# Target transverse speed of sound among crystals of space group Imm2

This record asks which of 12 crystals of space group Imm2 has a transverse speed of sound of 4.07 km/s, to within 0.10 km/s. The transverse speed of sound is calculated for one candidate at a time with PET-OMat-S in UPET. Values of volume per atom from earlier calculations are listed for every candidate below.

```
candidate   volume per atom (Å³)
CrFeTe2                   20.973
CuGe2Te2Se                25.930
GaIn4Bi2P3                30.224
B7As2P3N2                 10.590
MnFeNi2                   11.032
Al3AsPN                   17.446
Cd3Te2Se                  34.091
GaIn2Sb3                  34.255
VMoN2                      9.404
MoSi2C3                   11.321
SiGeSn2                   28.943
Ta2AsP                    16.738
```

The choice was guided by earlier results for crystals of space group Imm2: where the volume per atom is larger, the transverse speed of sound is mostly lower.

Starting with GaIn2Sb3, the calculated transverse speed of sound is 1.90 km/s.

Too low. Moving to a smaller volume per atom, the search takes CrFeTe2, at 20.973 Å³, which returns 2.03 km/s.

With the result too low, the next choice is VMoN2, which has a smaller volume per atom (9.404 Å³). The calculation gives 5.19 km/s.

Draw a straight line through the last two results. It reaches the target near a volume per atom of 13.504 Å³. The closest remaining candidate is MoSi2C3 (11.321 Å³), and it gives 4.06 km/s.

This crystal is therefore the one sought, and the search ends here.